Calculations with r2SCAN in the unnamed plane-wave code are used to find, among 11 films with (101) faces that contain aluminium, one whose work function equals 3.161 eV within 0.040 eV. One candidate is calculated at a time. For reference, the mean nearest-neighbour distances of the candidates, taken from earlier calculations, are as follows.

| candidate | crystal structure | film | mean nearest-neighbour distance (Å) |
|---|---|---|---|
| Th4AlGa(101) | – | 9 Å, Ga at the surface | 3.04 |
| Al4Ni5Cu(101) | P4/mmm | 11.3 Å | 2.42 |
| Al3Fe4(101) | I4/mmm | 8.7 Å | 2.47 |
| BaAlGeF(101) | P4/nmm | 15.5 Å | 2.56 |
| Al3CuRu2(101) | P4/mmm | 11.4 Å | 2.50 |
| Zr2Al(101) | I4/mcm | 16.9 Å | 2.83 |
| Al5CoRu4(101) | P4/mmm | 11.6 Å | 2.50 |
| Ti5Al2Sb8(101) | – | 11 Å, Al at the surface | 2.77 |
| Th2Al(101) | – | 9 Å, Al at the surface | 3.05 |
| Ti5AlSb2(101) | I4/mcm | 9.2 Å | 2.72 |
| Th4AlIn(101) | – | 9 Å, In at the surface | 3.09 |

In earlier results for films with (101) faces that contain aluminium, the work function was mostly smaller when the mean nearest-neighbour distance was larger. This tendency is used to select among the candidates.

The search starts with Zr2Al(101), which gives 3.616 eV.

To bring the result down, a crystal with a larger mean nearest-neighbour distance is chosen, namely Th2Al(101) at 3.05 Å, and it yields 3.175 eV.

As the result falls within the tolerance, this crystal is the one the search was for.